To find the strain along [010] under uniaxial stress at which BaTeF6 (Fdd2) has an effective electron mass of 3.33 mₑ (within 0.02 mₑ), I ran PBEsol calculations in VASP. The set of possible settings is fixed: -2, -1, 0, +1 and +2 %.

Starting at 0 %, the result is 3.42 mₑ.

The value is above the target. With a single point the direction is unknown, so I tried −2 % next, which gives 3.13 mₑ.

The straight line through the two most recent points crosses the target at about −0.6 %. Running at −1 %, the nearest option, gives 3.32 mₑ.

That is within the tolerance, so the search stops here.